MgO (rock salt): adjusting strain along [001] under uniaxial stress to reach a given uniaxial stress

We looked for the strain along [001] under uniaxial stress that brings the uniaxial stress of MgO (rock salt) to 3.89 GPa (tolerance 0.40 GPa), calculating with PBEsol in VASP. Only -1.6, -0.8, +0.8 and +1.6 % can be used as settings for the runs.

The run at -0.8 % comes out at -2.16 GPa. The current value is too low. As more stretching needs more tensile stress, +1.6 % is the sensible next step, and it gives 3.72 GPa. Close enough to 3.89 GPa, so the search is complete.